Crystals of space group R3m screened for a wanted elastic constant C44

We searched 12 crystals of space group R3m for one with an elastic constant C44 of 123.44 GPa, within 1.00 GPa. Each candidate was calculated in turn with PET-MAD-S 1.6+D3(BJ) in UPET. For each candidate, the volume per atom is known from earlier calculations, as shown in the following table.

\begin{tabular}{lr}
\hline
candidate & volume per atom (Å³) \\
\hline
Sc4GaN5 & 13.7 \\
Zn2TeSe & 25.1 \\
CsLaNF & 22.2 \\
LuAgPF & 16.2 \\
BiAsTe2Se & 29.6 \\
MgZn4SeS4 & 20.4 \\
AlGa4P5 & 20.0 \\
ZnCdAsBr & 28.0 \\
In2TeSe & 32.2 \\
Zn2CdHgS4 & 22.2 \\
Si4SnC5 & 11.4 \\
Hg5Se2S3 & 27.1 \\
\hline
\end{tabular}

We guided the choice by a trend seen in earlier results for crystals of space group R3m. Those with a larger volume per atom mostly show a lower elastic constant C44.

LuAgPF was calculated first. It gives 45.18 GPa. The value is too low. The next candidate, Si4SnC5, has a smaller volume per atom of 11.4 Å³ and gives 122.77 GPa. It is therefore the crystal we were looking for. The search took two runs.